## Identification of a crystal with a specified maximum gap near the Fermi level among vanadium-doped crystals

One of 10 vanadium-doped crystals with a maximum gap near the Fermi level of 2.9 eV, within a tolerance of 0.1 eV, is sought. The candidates are calculated in turn with PBEsol, using VASP.

For each candidate, the distance to the site's neighbours has already been calculated. The values are given below.

| candidate | crystal structure | defect | mean distance to neighbours (Å) |
|---|---|---|---|
| ZnSnO3 | R3c | V-doped, cell of 40 atoms | 1.9637 |
| Si2GeO6 | C2 | V-doped, cell of 36 atoms | 1.7761 |
| ZrTi3O8 | Pm | V-doped, cell of 24 atoms | 1.8605 |
| Li2WO4 | spinel | V-doped, cell of 28 atoms | 1.7205 |
| SiGeO4 | C222_1 | V-doped, cell of 24 atoms | 1.7777 |
| HfTi3O8 | P2/m | V-doped, cell of 24 atoms | 1.9440 |
| Ba2ZnWO6 | Fm-3m | V-doped, cell of 40 atoms | 1.8933 |
| TiSiO4 | F-43m | V-doped, cell of 24 atoms | 1.7469 |
| Sr2TiO4 | I4/mmm | V-doped, cell of 35 atoms | 1.9171 |
| W3MoO12 | Pmm2 | V-doped, cell of 32 atoms | 1.8219 |

In earlier results for vanadium-doped crystals, the maximum gap near the Fermi level mostly falls as the distance to the site's neighbours rises, a larger distance to the site's neighbours going with a smaller maximum gap near the Fermi level. This trend guides the selection.

For the first candidate, V-doped W3MoO12, the calculation gives 0.4 eV. Since the value falls short of the target, a candidate with a smaller distance to the site's neighbours is chosen, namely V-doped Li2WO4 (1.7205 Å). The calculation yields 3.8 eV. If the last two results are joined by a straight line, the target corresponds to a distance to the site's neighbours of about 1.7473 Å. Among the remaining crystals, V-doped TiSiO4, at 1.7469 Å, lies nearest. It yields 2.9 eV. The result lies within the tolerance of the target, so this is the crystal that was looked for, and the search is concluded after three runs.